### Screening films that contain arsenic for a target ionisation energy

The question is which of 12 films that contain arsenic reaches an ionisation energy of 4.928 eV, within 0.070 eV. We answer it by calculating one candidate after the other with PBE in GPAW.

Below is the band gap of each candidate, taken from earlier calculations.

```
candidate          crystal structure                    film  band gap (eV)
GaAlAs2(100)                   P-4m2                  10.2 Å          0.808
Ga2BAs3(100)                    Imm2                   7.6 Å          0.585
B2AsN(010)                      C2/m                   6.5 Å          0.313
AlGaBiAs(11-20)                  R3m                   4.3 Å          1.330
Al2GaAs2P(010)                    Cm                   4.0 Å          1.984
B6As2PN3(10-10)                 P31m                  13.4 Å          0.271
AlAs(11-20)                 wurtzite                   8.1 Å          1.741
Ga2SbAs(11-20)                   R3m                   6.4 Å          0.183
Ba3Cd2As4(010)                  C2/m                   4.7 Å          0.359
CaGa2As2(11-20)                 R-3m                   8.1 Å          0.261
Al4GaAs5(100)                   Imm2                   6.1 Å          0.346
Al2In2AsP3(11-20)                  –  8 Å, As at the surface          1.464
```

To choose the next candidate, we use a trend seen in earlier results for films that contain arsenic: where the band gap is larger, the ionisation energy is mostly higher as well.

The first candidate is Ba3Cd2As4(010), and its ionisation energy comes out as 2.825 eV.

We fall short of the target, so the next candidate is Al2GaAs2P(010), with a larger band gap of 1.984 eV. Its result is 5.496 eV.

A linear estimate from the last two results points to a band gap of about 1.638 eV. Of those left, AlAs(11-20) is nearest at 1.741 eV. It gives 5.505 eV.

Here the rule of thumb fails: the result for AlAs(11-20) moved away from the target. The band gap alone does not fix the outcome, and we keep searching. Since we are above the target, we choose a crystal with a smaller band gap. AlGaBiAs(11-20), at 1.330 eV, gives 4.945 eV.

The search is finished, since this crystal comes close enough to 4.928 eV. It took four runs.